Using VASP 6.6.1 with r2SCAN, we search for the share of Ag replaced by Pt that brings the volume per atom of Ag2Au (C2/c) to 16.4 Å³ within 0.1 Å³. Only the settings 0, 25, 50, 75 and 100 % are admissible for the calculations.

At 0 %, the initial calculation yields 17.4 Å³. The opening run at the edge of the range produced a value that is too high. With one side excluded, the search continues at 50 %, which yields 16.6 Å³. The step was too small, though correctly directed. The next run, at 100 %, gives 16.0 Å³. From a straight line through the last two runs, the target lies near 67 %. Running at the nearest setting, 75 %, yields 16.3 Å³. The search is complete after four runs, since this value matches the target within the tolerance.